Finding the biaxial strain in the (001) plane that gives ZrHfO4 (Cmmm) a chosen volume per atom

At which biaxial strain in the (001) plane does the volume per atom of ZrHfO4 (Cmmm) reach 13.2 Å³, to within 0.1 Å³? Calculations with PET-OMat-S in UPET 0.3.1 answer the question. The available runs cover -1.5, 0, +1.5 and +3 % and nothing in between.

We start at 0 % and obtain 12.9 Å³. The value so far is too low. Since stretching a crystal usually gives it more volume, the next setting to try is +3 %, which gives 13.5 Å³. Treating the change between the last two runs as linear, we expect the target near +1.5 %. The run at +1.5 %, the nearest available, gives 13.2 Å³. The value meets the target of 13.2 Å³ within the tolerance. The search is complete after three runs.